The question addressed here is at which biaxial strain in the (001) plane the density of Pd3PtRu2Si3 (Amm2) reaches 10.526 g/cm³, within 0.010 g/cm³, and it is answered by PBEsol calculations in Quantum ESPRESSO. Calculations are available only at -1, 0, +1 and +2 %, so the answer can be given only in terms of these settings.

At 0 %, the initial run produces 10.617 g/cm³. The value obtained so far is too high, and since stretching a crystal usually lowers its density, the next run was placed at +2 %, which gave 10.484 g/cm³. The last two runs, joined by a straight line, suggest that the target lies at about +1.4 %. The next run therefore uses +1 %, the nearest setting available, and gives 10.551 g/cm³. The search ends without a setting that meets the tolerance. The target of 10.526 g/cm³ lies between the results at the neighbouring settings +1 % and +2 %, yet neither comes close enough, the nearer being +1 % with 10.551 g/cm³. A straight line between the two results would reach the target at about +1.4 %.